## Adjusting share of P replaced by As to obtain a given band gap for AlP (wurtzite)

Calculations with PBE, run in GPAW 26.7.0, are used to locate the share of P replaced by As at which the band gap of AlP (wurtzite) comes to 1.872 eV, with a tolerance of 0.010 eV. Calculations are available at 0, 33.3, 66.7, 83.3 and 100 % and at no other settings.

At 83.3 %, the starting point, the result is 1.762 eV. Too low as it stands, the result leaves open which direction to take, so a second calculation follows at 33.3 %. It yields 1.879 eV. Here the result agrees with the target of 1.872 eV to within the tolerance, and the search closes after two runs. Between the calculated points, interpolation gives about 36.3 % as the setting for exactly 1.872 eV.